# Searching crystals of space group I-4m2 that contain carbon for a chosen maximum zone-centre phonon frequency without LO shift

The question here is which of 13 crystals of space group I-4m2 that contain carbon has a maximum zone-centre phonon frequency without LO shift of 620.05 cm⁻¹, within 10.00 cm⁻¹. The maximum zone-centre phonon frequency without LO shift is calculated one candidate at a time with PET-MAD-S 1.6 in UPET 0.3.1. Earlier calculations give the volume per atom for every candidate, as shown in the following table.

| candidate | volume per atom (Å³) |
|---|---|
| TiSi4C5 | 10.880 |
| ZrTi2WC4 | 10.877 |
| Si2GeSnC2 | 15.275 |
| Ge4C | 17.887 |
| Ti2CO2 | 12.660 |
| Nb4CN2 | 12.253 |
| Si5C | 16.392 |
| W4CS | 13.865 |
| NbVC | 12.816 |
| VMoC | 11.868 |
| Si4GeC5 | 10.656 |
| VWC | 11.717 |
| WMoC | 12.426 |

For crystals of space group I-4m2 that contain carbon, previous calculations suggest that a larger volume per atom usually goes together with a smaller value of the maximum zone-centre phonon frequency without LO shift. The search made use of this trend.

The search starts with VMoC, which gives 794.84 cm⁻¹. The value is too high. The next choice is therefore Si2GeSnC2, which has a larger volume per atom of 15.275 Å³, and its result is 671.23 cm⁻¹. The last two results give a straight line. The target lies at a volume per atom of about 16.686 Å³. Of the candidates left, Si5C is closest (16.392 Å³). It gives 622.34 cm⁻¹. The result is within the tolerance, which means this crystal is the answer, found after three runs.